Searching films that contain zinc for a chosen ionisation energy

Here the task was to find, among 14 films that contain zinc, a crystal with an ionisation energy of 5.491 eV (tolerance 0.060 eV). We worked through them one by one with PBEsol calculations in the unnamed plane-wave code. From earlier calculations we already had the band gap of each candidate, listed below.

\begin{tabular}{lrrr}
\hline
candidate & crystal structure & film & band gap (eV) \\
\hline
Mg2Zn3TeSe4(11-20) & R3m & 6.2 Å & 2.1 \\
ZnHgSeS(11-20) & R3m & 12.2 Å & 0.9 \\
ZnBeGeSnP4(100) & I-4 & 8.1 Å & 0.7 \\
Zn2Cd3Te3S2(11-20) & R3m & 8.5 Å & 1.5 \\
Mg4ZnO5(100) & C2/m & 4.3 Å & 0.6 \\
MgZn2N2(11-20) & P-3m1 & 6.6 Å & 0.7 \\
Mg2ZnCdO4(11-20) & P3m1 & 5.0 Å & 1.8 \\
SrZn2Sb2(11-20) & P-3m1 & 9.0 Å & 0.7 \\
MgZnSe2(11-20) & R3m & 10.2 Å & 2.1 \\
ZnCd2Hg3Te3S3(010) & Cm & 19.5 Å & 0.2 \\
TaZn2N3(100) & Cmc2\_1 & 4.9 Å & 1.9 \\
MgZnHgTe3(100) & Imm2 & 8.9 Å & 1.3 \\
Zn2BeSe2S(11-20) & P3m1 & 9.5 Å & 2.2 \\
Zn3CdO4(11-20) & P3m1 & 6.6 Å & 1.1 \\
\hline
\end{tabular}

We relied on a trend from earlier results for films that contain zinc: a larger band gap mostly came with a higher ionisation energy.

1. First up was Mg2ZnCdO4(11-20). Its ionisation energy was 5.674 eV.
2. That was too high, so the next crystal had a smaller band gap. It was MgZnHgTe3(100), with 1.3 eV, and it gave 5.245 eV.
3. Going by a straight line through the two latest results, we wanted a band gap near 1.6 eV. That pointed to Zn2Cd3Te3S2(11-20), with 1.5 eV, which gave 5.455 eV.

So this was the crystal we had been looking for.